### Search among crystals of space group Pmmm that contain silicon for a target Young's modulus

We have been working through 10 crystals of space group Pmmm that contain silicon to find one with a Young's modulus of 111 GPa, within 3 GPa, by calculating the Young's modulus of each candidate in turn with PET-OMAD-S in UPET 0.3.1. For each of the candidates, the formation energy is available from previous calculations, as shown below.

```
candidate,formation energy (eV/atom)
Ti2TaNbSi4,-0.500
HfTi2NbSi4,-0.532
ZrVSi2,-0.413
Ti2NbVPdSi3,-0.549
V4Si3Ge,-0.326
ZrTiSiGe,-0.584
ZrNbSi2,-0.504
ZrWSi2,-0.224
Ti7TaSi8,-0.580
ZrTaSi2,-0.429
```

The selection was guided by the trend seen earlier for crystals of space group Pmmm that contain silicon, in which a higher formation energy mostly comes with a higher Young's modulus.

1. The first candidate was V4Si3Ge, whose Young's modulus came out as 198 GPa.
2. That was higher than wanted, so the search continued with ZrTiSiGe, which has a lower formation energy at -0.584 eV/atom. Its result was 99 GPa.
3. Following a straight line through the previous two results, we looked for a formation energy near -0.553 eV/atom. The best match left was Ti2NbVPdSi3, with -0.549 eV/atom, and it gave 165 GPa.
4. From a linear estimate based on the last two results we expected the target near a formation energy of -0.578 eV/atom, so we took Ti7TaSi8, the closest remaining candidate at -0.580 eV/atom, and obtained 135 GPa.

After four runs, the search closes without finding the crystal it was looking for. The rule behind the search, applied to the results so far, calls for a formation energy between -0.584 eV/atom and -0.580 eV/atom, but no candidate that remains untried lies within those bounds. Of the crystals computed, ZrTiSiGe came closest, with 99 GPa.